**Setting the mean nearest-neighbour distance of TiC (rock salt) by varying the share of Ti replaced by Nb**

The aim is the share of Ti replaced by Nb at which TiC (rock salt) has a mean nearest-neighbour distance of 2.214 Å, to within 0.003 Å. Calculations use PBEsol in Quantum ESPRESSO. The choice is limited to 0, 25, 50, 75 and 100 %, since calculations are possible at these settings and at no others.

The search begins at 25 %, with a result of 2.168 Å. That lies below the target. To find the direction, a second run is made at 0 %, and it gives 2.146 Å. A linear estimate puts the target at roughly 77 %, so the next run is at 75 %, the closest setting. It gives 2.207 Å. Right direction, too small a step. The next run, at 100 %, gives 2.224 Å. The search ends without a match. The target of 2.214 Å lies between the results for 75 % and 100 %, which are adjacent settings, yet both miss the tolerance. Of the two, 75 % comes closest with 2.207 Å. Linear interpolation puts the target near 85 %.